# Tuning the band gap of Ge2SiN4 (Cc) by biaxial strain in the (001) plane

Runs with GLLB-SC in GPAW 26.7.0 determine at which biaxial strain in the (001) plane the band gap of Ge2SiN4 (Cc) comes to 3.55 eV, within 0.05 eV. All calculations used structures relaxed earlier with PBEsol. Runs are possible only at the following settings: -2.4, -1.2, 0 and +2.4 %.

A first run at 0 % yields 4.24 eV. Too high, with no direction known from one run. A second run at +2.4 % yields 3.55 eV. That is close enough to the target, so the search stops here.